# Shear modulus of crystals of three elements and selection of a candidate

Among 11 crystals of three elements, a crystal with a shear modulus of 12.39 GPa ± 2.00 GPa is sought. Candidates are calculated one after another using Quantum ESPRESSO at the vdW-DF3-opt2 level. The following values of volume per atom were taken from earlier calculations on the candidates.

| candidate | structure | volume per atom (Å³) |
|---|---|---|
| Y3MgO | Pm-3m | 22.1 |
| Ca3SnSe4 | Pm-3m | 25.9 |
| HgCdSe2 | P-4m2 | 29.5 |
| ZnCuO2 | P4/mmm | 9.6 |
| Zr2CN | P4/mmm | 12.4 |
| GaAgSe2 | P-4m2 | 25.0 |
| TiPtGe | half-Heusler | 17.5 |
| GaInS3 | P6_3/mmc | 21.4 |
| InNiSb | half-Heusler | 20.3 |
| GaAgTe2 | P-4m2 | 30.9 |
| La3MgO | Pm-3m | 26.3 |

The choice of candidates is guided by earlier results for crystals of three elements, in which a larger volume per atom mostly goes with a lower shear modulus.

1. A first calculation for Zr2CN gave a shear modulus of 178.70 GPa.
2. As the last result is too high, GaAgTe2, with a larger volume per atom (30.9 Å³), was calculated next and gave 13.92 GPa.

The value falls within the tolerance, so the search was stopped at this crystal.